Finding the biaxial strain in the (100) plane at which AlInSbAs (Pmm2) reached the strain normal to the plane we wanted

What we set out to find was the biaxial strain in the (100) plane that brought the strain normal to the plane of AlInSbAs (Pmm2) to −1.22 % within 0.20 %, using PET-OMAD-S calculations in UPET 0.3.1. Only the settings -3, -1.5, +1.5 and +3 % are admissible for the calculations.

To begin with we ran at −3 %, and the result was 2.69 %. At this point the value was too high. We knew that a crystal that is stretched in a plane usually gets thinner across it, so we moved to +1.5 %, which gave −1.13 %. So we had hit the target within the tolerance and stopped.